At what biaxial strain in its plane does the maximum zone-centre phonon frequency without LO shift of HfTeSe (single layer) come to 194.02 cm⁻¹ (within 1.00 cm⁻¹)? To find out, we ran PBE calculations in VASP. Runs can only be done at the following settings: 0, +1.2, +2.4 and +4.8 %.

The first result, at 0 %, is 204.26 cm⁻¹. The first run already used the setting at one end of the range, and the result came out too high. That leaves only the settings on one side, so the next run uses +2.4 %, which gives 194.03 cm⁻¹. That lands within the tolerance, so we are done after two runs.